At which biaxial strain in the (0001) plane does the in-plane stress of LaGaO3 (R-3c) come to 4.923 GPa, within 0.500 GPa? We find out with MACE-MPA-0 in MACE. We can run the calculation only at -1.5, -0.75, +0.75 and +1.5 %.

We begin with +0.75 %. This gives 2.603 GPa.

Physics points the way here: more stretching needs more tensile stress. With the value too low, we pick +1.5 %. The result is 5.097 GPa.

That is close enough to 4.923 GPa, and we stop here after two runs.